At which biaxial strain in the (001) plane does the mean nearest-neighbour distance of NbVO4 (Pmmm) reach 1.9969 Å, within 0.0005 Å? Calculations with PBE in VASP 6.6.1 answer this. The available settings are 0, +0.5, +1 and +1.5 %. No others can be used.

The first run, at +1.5 %, gives 2.0037 Å. The value so far is too high. It is known that stretching a crystal usually moves its atoms apart. The next run therefore used +1 % and gave 2.0011 Å.

Drawing a straight line through the last two results gives about +0.19 %. The run at 0 %, the nearest setting, yields 1.9927 Å. A straight line through the last two runs reaches the target at about +0.50 %. The nearest available setting is +0.5 %. It gives 1.9971 Å. This matches the target within the tolerance, so the search ends after four runs.

Each run is listed in the table below, in sequence.

| strain (%) | mean nearest-neighbour distance (Å) |
|---|---|
| 1.5 | 2.0037 |
| 1 | 2.0011 |
| 0 | 1.9927 |
| 0.5 | 1.9971 |